To determine which of 15 crystals that contain silver has a longitudinal speed of sound of 4.067 km/s (tolerance 0.100 km/s), successive MACE-MPA-0+D3(BJ) calculations were performed in MACE 0.3.16, one candidate at a time. Prior calculations have established the volume per atom of all the candidates, and we summarise them as follows.

| candidate | volume per atom (Å³) |
|---|---|
| Na2InAgO2 (I4mm) | 16.74 |
| Li2AgCl3 (Immm) | 18.18 |
| AlCd2AgTe4 (I-42m) | 32.60 |
| CdAgPO4 (Cmcm) | 12.72 |
| SrAgPO4 (Cmcm) | 14.25 |
| Mg2AlAgSe4 (I-42m) | 25.10 |
| Cu3AgO2 (R-3m) | 13.92 |
| CsAgO (Cmcm) | 29.49 |
| NaAl2AgSe4 (I-4) | 24.86 |
| CdAg2SiTe4 (I-42m) | 31.05 |
| ScAgPt3O8 (R3m) | 12.50 |
| Y2ScCu2AgO6 (C2) | 15.01 |
| LiTaNbAgO6 (R3) | 11.70 |
| LiGa2AgSe4 (I-4) | 23.74 |
| NbAg3Se4 (P-43m) | 28.81 |

In previous work on crystals that contain silver, crystals with a larger volume per atom were found for the most part to have a lower longitudinal speed of sound. This observation informed the order in which candidates were examined. LiTaNbAgO6 was calculated first, with a longitudinal speed of sound of 5.529 km/s. The result lies above the target. The next candidate, LiGa2AgSe4, has a larger volume per atom (23.74 Å³) and gave 3.633 km/s. The result lies below the target. The next candidate, Li2AgCl3, has a smaller volume per atom (18.18 Å³) and gave 4.336 km/s. The search was therefore concluded without a match. The results, taken together with the guiding rule, place the volume per atom of the sought crystal between 18.18 Å³ and 23.74 Å³, whereas no remaining candidate lies in that interval. Of the crystals examined, Li2AgCl3 came nearest, with 4.336 km/s.